The aim of this search is to find which of 14 films with (11-20) faces that contain antimony has a surface energy of 0.426 J/m², within 0.010 J/m². The surface energy is calculated for one candidate at a time with PET-MAD-S 1.6+D3(BJ) in UPET 0.3.1.

For each candidate, the mean nearest-neighbour distance has been determined in earlier calculations. These values are as follows.

| candidate | crystal structure | film | mean nearest-neighbour distance (Å) |
|---|---|---|---|
| AlGa2SbP2(11-20) | P3m1 | 4.1 Å | 2.353 |
| AlGa2InSb4(11-20) | P3m1 | 6.6 Å | 2.653 |
| Al2SbAs(11-20) | R3m | 6.2 Å | 2.485 |
| Al4GaSb5(11-20) | R3m | 6.6 Å | 2.641 |
| Al4SbAs3(11-20) | R3m | 10.4 Å | 2.458 |
| GaInSbAs(11-20) | R3m | 8.6 Å | 2.529 |
| Al2InSb3(11-20) | P3m1 | 4.5 Å | 2.647 |
| Ga5SbAs2P2(11-20) | R3m | 4.1 Å | 2.368 |
| InBSbP(11-20) | P3m1 | 7.9 Å | 2.151 |
| AlInSbAs(11-20) | P3m1 | 17.3 Å | 2.535 |
| BiSb(11-20) | R3m | 8.8 Å | 2.961 |
| GaInSb2(11-20) | P3m1 | 4.5 Å | 2.651 |
| Ga2InSbAs2(11-20) | P3m1 | 6.4 Å | 2.518 |
| Na6BiSb(11-20) | P-6m2 | 5.4 Å | 3.053 |

Among films with (11-20) faces that contain antimony, earlier results indicate that a larger mean nearest-neighbour distance mostly goes with a lower surface energy. The selection of candidates is guided accordingly. The search started from Ga2InSbAs2(11-20), for which the calculated surface energy is 0.641 J/m². The result lies above the target. Accordingly, Na6BiSb(11-20) was selected, whose mean nearest-neighbour distance of 3.053 Å is larger. Its calculation yielded 0.422 J/m². This crystal meets the requirement, and the search is accordingly closed.